This search looks through 14 crystals that contain magnesium for a formation energy of −2.196 eV/atom, within 0.100 eV/atom. I ran SevenNet-l3i5 calculations in SevenNet 0.13.0 for one candidate after another.

I start from the volume per atom of the candidates, which earlier calculations have already determined. The values are listed below.

| candidate | volume per atom (Å³) |
|---|---|
| Mg4NbAlO8 (I-4) | 13.0 |
| Li3Mg2In2Ni (P-4m2) | 17.5 |
| MgSnBi2 (R3m) | 39.8 |
| MgGeO3 (C2/c) | 11.3 |
| MgCd2N2 (I4/mmm) | 15.7 |
| Mg2Zn2HgTe5 (R3m) | 33.0 |
| Mg3Cu2O5 (I4/mmm) | 9.6 |
| Mg2Ga3InO8 (R-3m) | 11.4 |
| Mg4Ga2O7 (P6_3/mmc) | 11.6 |
| MgZn2 (cubic Laves) | 16.9 |
| Mg5Zn2O7 (R-3m) | 9.8 |
| CaMg2HgTe4 (R3m) | 29.2 |
| Mg4CuO5 (I4/mmm) | 9.6 |
| Mg2SiO4 (Pbam) | 9.1 |

Among crystals that contain magnesium, earlier results indicate that a larger volume per atom usually comes with a higher formation energy. This tells me which candidate to try.

1. I began with Mg2Ga3InO8, whose formation energy I calculated as −2.044 eV/atom.
2. Since the value exceeds the target, I took Mg5Zn2O7, whose volume per atom is smaller at 9.8 Å³. The result was −2.300 eV/atom.
3. The result is below the target. Next came MgGeO3, with a larger volume per atom of 11.3 Å³, which gave −2.145 eV/atom.

The calculation for MgGeO3 gave −2.145 eV/atom, which meets the target of −2.196 eV/atom. The search took three runs.